The task is to find the pressure at which BaSrPdO3 (Imm2) has a mean nearest-neighbour distance of 2.2075 Å, within 0.0030 Å. Calculations with MACE-MPA-0, run in MACE, provide the answer. The available runs cover 0, 3, 6 and 12 GPa and nothing in between.

The search opens at 0 GPa, where the result is 2.2436 Å. It is known that pressure usually brings the atoms closer together. With the current value too high, the search moves to 3 GPa and obtains 2.2237 Å. The last two results, joined by a straight line, suggest about 5.4 GPa. At 6 GPa, the nearest setting on offer, the value is 2.2070 Å. With the target reached within the tolerance, no further runs are needed. In total the search took three runs.